For Ti (hcp), the Fermi velocity depends on biaxial strain in the (0001) plane. The aim is a value of 2.741 ×10⁵ m/s, within 0.005 ×10⁵ m/s. The calculations are done with PBEsol in VASP 6.6.1. The settings at which a calculation may be performed are restricted to 0, +0.8, +1.6 and +2.4 %.

Start at 0 %. The result is 2.757 ×10⁵ m/s.

An end setting was tried first, and the value was too high. The remaining settings all lie on one side of it. Next comes +0.8 %, which gives 2.741 ×10⁵ m/s. The value is close enough to the target. No further runs are needed.